The following question is considered: at which pressure is a minimum direct gap of 1.455 eV obtained for GaInN2 (P6_3mc), within 0.010 eV? It is answered by calculations with HSE06@PBE in GPAW 26.7.0. The structures used here had previously been relaxed with PBEsol. The settings open to calculation are restricted to 0, 2, 4, 6 and 8 GPa.

A value of 1.331 eV results from the first run, at 2 GPa.

The result lies below the target, and one run does not indicate the direction of change. A second run is therefore made at 6 GPa, giving 1.449 eV.

This is within the tolerance, and the search ends.